Looking through crystals of space group Pmmm for the right formation energy

Which of these 8 crystals of space group Pmmm has a formation energy of −2.628 eV/atom, within 0.090 eV/atom? I calculated the formation energy one candidate at a time with PBE in VASP 6.6.1. Here is the mean nearest-neighbour distance for each candidate, taken from earlier calculations.

```
candidate   mean nearest-neighbour distance (Å)
TaVSiGe                                  2.5495
MnFe2Co                                  2.4516
ZrWSi2                                   2.6404
ZnCuSO                                   2.1353
ZrHfSiGeO8                               1.9390
Zr3HfSe8                                 2.7895
CaLiAlSb2                                2.8999
Nb2VWO8                                  2.0013
```

Among crystals of space group Pmmm, a larger mean nearest-neighbour distance has mostly gone with a higher formation energy in earlier results, so the search uses that as a guide.

The first run is for TaVSiGe: −0.145 eV/atom.

Too high. Going to a smaller mean nearest-neighbour distance, I picked ZrHfSiGeO8 (1.9390 Å), which gives −2.605 eV/atom.

With −2.605 eV/atom, ZrHfSiGeO8 meets the target. The search took two runs in all.